At what pressure does the density of Si5Ge3C4 (Pm) reach 4.48 g/cm³, to within 0.03 g/cm³? We answer this with PBE calculations in GPAW. Since calculations could be done at 0, 5, 10 and 15 GPa only, the question must be answered among these values.

Starting at 15 GPa, we find 4.55 g/cm³. Because pressure raises the density and the current value is too high, the search moves to 10 GPa. The result there is 4.40 g/cm³. The target of 4.48 g/cm³ lies between the results for 10 GPa and 15 GPa, which are neighbouring settings, but neither result is within the tolerance. The closer of the two is 15 GPa, at 4.55 g/cm³. A straight line between them would reach the target at about 12.7 GPa.